I looked for the strain along [1-100] under uniaxial stress at which the mean nearest-neighbour distance of AlGa5P6 (P3m1) reaches 2.3817 Å, within 0.0005 Å, by calculating it with MACE-MPA-0 in MACE. Only -1, -0.5, 0, +0.5 and +1 % can be used as settings.

At 0 %, the first calculation yields 2.3855 Å. At this point the result was too high. It is known that stretching a crystal usually moves its atoms apart, so the next run used -0.5 % and gave 2.3814 Å.

That is close enough to the target of 2.3817 Å, and no further runs were needed. Interpolated between the calculated points, the setting for exactly 2.3817 Å is roughly -0.463 %.